This section describes a search for the share of Ge replaced by Si that brings the lattice parameter a of Ge2Sn3 (Cm) to 7.511 Å, within a tolerance of 0.007 Å. All runs used PBEsol in GPAW. Only the settings 0, 25, 50, 87.5 and 100 % are accessible in these calculations.

At 0 %, the first calculation yields 7.590 Å. Because the first run was made at an extreme setting and its value came out too high, the search can move in one direction only. With 50 %, the result is 7.510 Å. The result falls within the tolerance, which completes the search after two runs.